### Effect of pressure on the bulk modulus of AlP (zinc blende)

Goal: find the pressure at which AlP (zinc blende) has a bulk modulus of 119.11 GPa, within 2.00 GPa. We use PBEsol calculations in Quantum ESPRESSO 7.5. Values are available at 0, 2, 4, 6 and 8 GPa. Other settings have no entries.

The first run, at 0 GPa, gives 86.89 GPa. The first run used a setting at one end of the range. Its result was too low. Only settings on one side are left. The next run uses 4 GPa and gives 102.94 GPa.

A linear estimate from the last two runs gives about 8.0 GPa. We run at the nearest setting, 8 GPa, and get 118.23 GPa. The result is within the tolerance, so no further run is needed.